Finding a crystal with a target formation energy among crystals that contain aluminium

Out of 16 crystals that contain aluminium, which one has a formation energy of -0.360 eV/atom, to within 0.050 eV/atom? I calculated the candidates one by one with PBEsol in VASP.

Each candidate's mean atomic mass is known beforehand and shown below.

| candidate | mean atomic mass (u) |
|---|---|
| Al3As2P (Cc) | 43.63 |
| AlIn5As5P (Pmm2) | 83.89 |
| AlBP2 (P3m1) | 24.93 |
| AlAgSn (I4mm) | 84.52 |
| Al3GaInSb5 (Cm) | 87.43 |
| AlPtMo6 (P-4m2) | 99.72 |
| Al2Ga3Sb3As2 (Cm) | 77.83 |
| ScAl2InN4 (P-42m) | 33.72 |
| Al2WMoN4 (P3m1) | 48.72 |
| AlAgAu4 (P-6m2) | 153.79 |
| Al3Sb2As (Cmcm) | 66.56 |
| Al3InAs3P (Amm2) | 56.44 |
| Al4InAs3P2 (R3m) | 50.95 |
| Zn2AlGa2InO8 (Pm) | 38.57 |
| Y2AlGa2N5 (R-3m) | 41.43 |
| AlSbAs2 (P-4m2) | 74.65 |

Earlier results for crystals that contain aluminium suggest that a higher mean atomic mass usually goes with a higher formation energy, and we use that to guide the choice.

Starting with ScAl2InN4, the calculated formation energy is -1.117 eV/atom. That is too low, so the next candidate should have a higher mean atomic mass: Al2Ga3Sb3As2, with 77.83 u. It gives -0.197 eV/atom. Drawing a straight line through the last two points, the target corresponds to a mean atomic mass near 70.01 u. The nearest remaining crystal is Al3Sb2As (66.56 u), which gives -0.071 eV/atom. Against the trend, Al3Sb2As ends up further from the target. That means the mean atomic mass does not account for everything. Since the result is too high, I moved to a crystal with a lower mean atomic mass, namely Al2WMoN4 (48.72 u), which gives -0.739 eV/atom. A straight line through the last two results puts the target at a mean atomic mass of about 58.84 u. Of the remaining candidates, Al3InAs3P is closest, at 56.44 u, and it gives -0.388 eV/atom. This crystal matches the target within tolerance, which ends the search.